In this exercise, we search 11 crystals that contain lead for one with an effective hole mass of 1.117 mₑ, to within 0.030 mₑ. Each candidate is calculated separately with WC in GPAW. The table below lists the band gap for each candidate, taken from earlier calculations.

```
candidate                  band gap (eV)
MgPbTeSe (P3m1)                     0.91
Ti2GePbO6 (P4mm)                    1.30
PbTiO3 (cubic perovskite)           1.56
CdPbSe2 (P-4m2)                     0.65
HgPbTe2 (P6_3mc)                    0.36
NbRhPb (half-Heusler)               0.81
Si5PbC6 (P31m)                      2.07
PbCl2 (rutile)                      2.87
Ti2SnPbO6 (P4mm)                    0.82
Ba2TiPbO6 (Fm-3m)                   1.63
SiPb6O8 (F-43m)                     2.09
```

Among crystals that contain lead, earlier results show the effective hole mass mostly rising with the band gap: a larger band gap usually means a larger effective hole mass. This guides the search.

The first candidate is Ti2GePbO6, and its effective hole mass comes out as 0.651 mₑ. Since we are below the target, we move to a larger band gap and try Si5PbC6, with a band gap of 2.07 eV. This gives 0.644 mₑ. With Si5PbC6, the result moved the wrong way. The rule of thumb does not always hold, so other things besides the band gap matter. The search continues. Since we are below the target, we move to a larger band gap and try PbCl2, with a band gap of 2.87 eV. This gives 1.129 mₑ. This is within the tolerance, so this crystal is the one we were looking for.